# Which share of Ge replaced by Si brings the formation energy of FeRhGe (P-62m) to a set value

The task is to find the share of Ge replaced by Si at which the formation energy of FeRhGe (P-62m) reaches −0.163 eV/atom, within 0.020 eV/atom. We answer it with PBEsol calculations in CP2K. Calculations are available only at 0, 33.3, 66.7 and 100 %, so the answer has to be chosen from among these settings.

At 66.7 %, the first run gives a value of −0.340 eV/atom. Since the result is too low and a single point gives no direction, a second run at 100 % is needed. It yields −0.428 eV/atom. Since the last step made things worse, we move to 33.3 % on the opposite side instead. The result is −0.210 eV/atom. The last step went the right way but not far enough, so the next run is at 0 %, further on. It gives −0.112 eV/atom. No available setting meets the tolerance. The settings 0 % and 33.3 % are neighbours and their results bracket −0.163 eV/atom, but both miss it by too much. The best we can offer is 33.3 %, which gives −0.210 eV/atom, while linear interpolation between the two places the target at roughly 17 %.